Among 8 crystals of space group P4/mmm, we look for a density of 5.8 g/cm³ within 0.1 g/cm³. Candidates are run one after another, with PBEsol in VASP 6.6.1. For all candidates, the mean atomic mass is known in advance:

```
candidate   mean atomic mass (u)
K                             39
SrHfBr6                       93
NaScI4                        96
ZrAu                         144
Sr2TiSnO6                     44
LaYH6                         29
K4Mg3CuF12                    26
ScPbBr5                       93
```

In crystals of space group P4/mmm, a higher density mostly goes with a higher mean atomic mass, according to earlier results. This guides the search.

1. First candidate: SrHfBr6, with 6.1 g/cm³.
2. This is too high, so we pick a crystal with a lower mean atomic mass: Sr2TiSnO6, at 44 u. It gives 5.8 g/cm³.

This is the crystal we wanted. We stop here.